The search looks for the pressure that brings the density of Sr2Zr2P3Cl3 (Amm2) to 3.76 g/cm³ within 0.01 g/cm³, using PBE calculations in Quantum ESPRESSO. Each run must use one of the following settings: 0, 0.5, 1 and 2 GPa.

The first run, at 0 GPa, gives 3.68 g/cm³. With the value too low, the search moves toward 1 GPa because pressure raises the density. That run gives 3.82 g/cm³. Drawing a straight line through the last two runs puts the target at about 0.57 GPa. The run at 0.5 GPa, nearest to it, gives 3.76 g/cm³. The run at 0.5 GPa gives 3.76 g/cm³, which meets the target of 3.76 g/cm³. The search took three runs.

The table below lists all runs described above, in the order in which they were made.

```
pressure (GPa)  density (g/cm³)
0                          3.68
1                          3.82
0.5                        3.76
```